The search covers 10 films with (110) faces. Goal: a maximum atomic spin moment of 0.51 μB, within 0.10 μB. Each candidate is run separately with WC in SIESTA 5.4.2. Structures come from an earlier relaxation with PBEsol.

Below, the density of states near the Fermi level of each candidate, taken from earlier calculations.

```
candidate	crystal structure	film	DOS within 0.2 eV of the Fermi level (states/eV per atom)
Fe3Si(110)	Fm-3m	3.9 Å	1.088
V2FeRu(110)	P4/mmm	8.3 Å	1.076
AlFeCo2(110)	Heusler	6.0 Å	0.808
NiPt(110)	P4/mmm	7.6 Å	1.607
CrN(110)	rock salt	4.3 Å	0.735
NiCu(110)	C2/m	9.5 Å	1.187
Fe5Co4Ni(110)	P4/mmm	7.9 Å	0.687
CrAlCo2(110)	Heusler	4.0 Å	1.107
Fe2CoNi(110)	P4/mmm	8.1 Å	0.754
Fe2Ni3Pt(110)	P4/mmm	7.3 Å	1.094
```

The choice rests on earlier results for films with (110) faces. There, the maximum atomic spin moment is mostly smaller where the density of states near the Fermi level is higher.

A first run on Fe2Ni3Pt(110) returns a maximum atomic spin moment of 3.07 μB. Above target, so NiCu(110) is chosen for its higher density of states near the Fermi level of 1.187 states/eV per atom. It yields 0.55 μB. This is the crystal that was looked for.